The question is at which pressure the density of AuSn (NiAs type) reaches 11.72 g/cm³, within 0.01 g/cm³. It is answered by calculations with PET-OMAD-S in UPET. At settings other than 0, 0.5, 1, 1.5 and 2 GPa, no runs could be done.

At 0 GPa, the first calculation yields 11.65 g/cm³. The current result is too low, and pressure raises the density. This fixes the side on which the next setting is chosen. At 1 GPa the calculation gives 11.79 g/cm³.

A straight line through the last two runs reaches the target at about 0.50 GPa. The nearest available setting is 0.5 GPa, which gives 11.72 g/cm³. Since this value satisfies the tolerance, the search terminates after three runs.